**Finding the biaxial strain in the (001) plane that gives Ni2Cu3AgSn2 (Pm) a chosen mean nearest-neighbour distance**

The question here is which biaxial strain in the (001) plane brings the mean nearest-neighbour distance of Ni2Cu3AgSn2 (Pm) to 2.5821 Å, with a tolerance of 0.0020 Å. The runs were done with PBEsol in the unnamed code. We can run the calculations at -1, 0, +1 and +2 %, and at no other settings.

We start at -1 % and obtain 2.5655 Å. The value so far is too low. Since stretching a crystal usually moves its atoms apart, the next run uses +1 %, which gives 2.5967 Å.

From the last two runs, a linear estimate places the target at about +0.1 %. At 0 %, the nearest available setting, we obtain 2.5823 Å. That is close enough to the target of 2.5821 Å, and the search stops.

All of the runs mentioned so far are collected below in the order they were made.

\begin{tabular}{lr}
\hline
strain (\%) & mean nearest-neighbour distance (Å) \\
\hline
-1 & 2.5655 \\
1 & 2.5967 \\
0 & 2.5823 \\
\hline
\end{tabular}